We want the biaxial strain in the (001) plane at which BaHf2PbO6 (P4/mmm) has a minimum direct gap of 3.459 eV, within 0.010 eV. The calculations for this are done with TPSS in VASP 6.6.1. A different method, PBEsol, was used earlier to relax the crystal structures. Only the settings -4.5, -3, -1.5 and 0 % can be used for the runs, so we have to pick from this list.

We start at 0 % and get 3.714 eV.

Here is what we know so far: the first run used the end of the range, and its value is too high. The remaining settings all lie on one side of it. Trying −3 % next, we get 3.586 eV.

Since the last step helped but fell short, the next run goes further, to −4.5 %. It gives 3.463 eV.

Good, that lies within the tolerance of the target value. The search ends here.

Below you will find all of the runs above, listed in the order in which they were done.

```
strain (%)  minimum direct gap (eV)
0                             3.714
−3                            3.586
−4.5                          3.463
```